# Finding the pressure that gives Y2C (R-3m) a chosen Fermi velocity

We want to find the pressure at which Y2C (R-3m) has a Fermi velocity of 2.311 ×10⁵ m/s, within 0.004 ×10⁵ m/s. To find it, we use calculations with PBEsol, carried out in VASP 6.6.1. Calculations are available only at the following settings: 0, 1.5, 3, 4.5 and 6 GPa.

We start at 0 GPa and obtain 2.293 ×10⁵ m/s.
Since the first run already sat at one end of the range of settings and its value was too low, the remaining candidates all lie on one side of it. Of these, 1.5 GPa comes next, and it gives 2.313 ×10⁵ m/s.
That is close enough to 2.311 ×10⁵ m/s, and the search stops after two runs.
For exactly 2.311 ×10⁵ m/s, interpolation between the runs gives about 1.35 GPa.